The target is a volume per atom of 15.351 Å³ for AlGaPN (P3m1), with a tolerance of 0.040 Å³. The setting varied is the pressure. Each run uses PBE+D3 in CP2K. Runs were possible only at the settings 0, 1.5, 3 and 6 GPa.

The starting point is 0 GPa. It gives 15.780 Å³. The result so far is too high. It is known that pressure lowers the volume per atom. The next run therefore uses 3 GPa. It gives 15.358 Å³. The result is within the tolerance. No further runs are needed.